# The pressure at which TaNb3AsP3 (Cm) reaches a given lattice parameter b

Using PBEsol in VASP, we look for the pressure that gives TaNb3AsP3 (Cm) a lattice parameter b of 3.260 Å, within 0.004 Å. We are restricted to the settings 0, 5, 10, 15 and 20 GPa, since these are the only ones for which calculations can be run.

We begin at 0 GPa and obtain 3.336 Å. It helps here to recall that pressure usually shortens the lattice parameters. The value obtained so far is too high, so the next run uses 10 GPa, on the side this indicates, and yields 3.294 Å. A straight line through the last two points meets the target at about 18.1 GPa. The nearest available setting, 20 GPa, yields 3.258 Å. With this result inside the tolerance, the search is complete. It took three runs.